Identification of a crystal with a specified mean nearest-neighbour distance among crystals of space group C222 that contain oxygen

The aim is to identify, among 15 crystals of space group C222 that contain oxygen, one with a mean nearest-neighbour distance of 2.0349 Å within 0.0200 Å. The candidates are calculated one after the other with SevenNet-0+D3(BJ) in SevenNet.

The table below lists the known mean atomic mass of each candidate.

| candidate | mean atomic mass (u) |
|---|---|
| Zr2HfTiO8 | 44.73 |
| Si2GeO6 | 24.98 |
| ZrSi2O6 | 27.04 |
| ZrHfTi2O8 | 41.12 |
| ZrHfGe2O8 | 45.25 |
| SiC2O6 | 16.46 |
| Si2SnO6 | 30.10 |
| Ti2SiO6 | 24.42 |
| HfSn3O8 | 55.22 |
| Si2CO6 | 18.24 |
| ZrHfSi2O8 | 37.82 |
| Ti2SnO6 | 34.49 |
| HfTi3O8 | 37.51 |
| TiSi2O6 | 22.23 |
| Ge2SnO6 | 40.00 |

Earlier results for crystals of space group C222 that contain oxygen show that those with a higher mean atomic mass mostly have a larger mean nearest-neighbour distance. This is used to guide the choice of candidates.

1. The search begins with Ti2SnO6, and its mean nearest-neighbour distance is found to be 1.8298 Å.
2. The value is too low. The next candidate is therefore Zr2HfTiO8, whose mean atomic mass is higher, at 44.73 u, and for which 2.0227 Å is obtained.

Since this value lies within the tolerance, the crystal is identified as the one that was sought, two runs having been made in all.